At which share of Hf replaced by Al does HfB2 (P6/mmm) have a density of 9.49 g/cm³? We accept a deviation of 0.40 g/cm³. The calculations use PBEsol in VASP. Pick the setting from this list: 0, 25, 50, 75 and 100 %. Other values cannot be run.

We start at 0 %. The result is 11.38 g/cm³. The first setting was at the edge of the range. Its result is too high. The remaining settings all lie on one side of it. Next comes 50 %, which gives 7.56 g/cm³. A straight line through the last two runs reaches the target at about 25 %. The nearest available setting is 25 %. It gives 9.52 g/cm³. The result at 25 % is 9.52 g/cm³. This is close enough to 9.49 g/cm³, so we stop here.